### A search of crystals of space group Pm by effective electron mass

Which of 12 crystals of space group Pm has an effective electron mass of 0.17 mₑ, within 0.03 mₑ? To find out, I calculated the effective electron mass for one candidate at a time. I used r2SCAN in VASP. We begin with known values. The following table gives the band gap of each candidate from earlier calculations.

```
candidate	band gap (eV)
Mg2ZnCd5O8	0.6
Cd5Te3SeS	0.7
ZrHf2GeO8	4.3
Si2SnPbO8	1.4
La2Lu2N3F3	1.6
ZrHfSnPb3O9	3.2
KNaH2S2	3.7
Al3GaPN3	0.8
Mg3Zn5Se8	2.3
SiGe2Sn3N8	1.5
AlGaInSb3	0.6
ZrHf2SiO8	3.3
```

The choice of candidate follows earlier results. For crystals of space group Pm, the band gap and the effective electron mass mostly rise together.

First, ZrHfSnPb3O9 is calculated. The result is 0.38 mₑ. The value lies above the target. A crystal with a smaller band gap is therefore next. This is Mg3Zn5Se8, at 2.3 eV. The result is 0.16 mₑ. The target of 0.17 mₑ is met within the tolerance. The search over crystals took two runs.